## Screening crystals of space group Pm for a target band gap

For 9 crystals of space group Pm, the band gap is calculated with PBE in Quantum ESPRESSO, candidate by candidate, until one reaches 4.2 eV within 0.2 eV.

The known mean atomic mass of the candidates is as follows.

| candidate | mean atomic mass (u) |
|---|---|
| Al3BN4 | 18 |
| Al5GaAs2P4 | 40 |
| SiGe5P8 | 46 |
| Ag3Au2PdSn2 | 133 |
| MgZn2CdSn2O8 | 45 |
| Al3InAs2P2 | 51 |
| Nb2AlCoS2 | 56 |
| Si5GeN8 | 23 |
| Ag2H2SO | 44 |

Earlier results for crystals of space group Pm show that those with a higher mean atomic mass mostly have a smaller band gap. The search uses this to choose the next candidate. The search starts with Nb2AlCoS2, which gives 0.0 eV. The result lies below the target. Next is Al3BN4, whose mean atomic mass of 18 u is lower, and the calculation gives 4.2 eV. This crystal is the one that was looked for, and the search ends after two runs.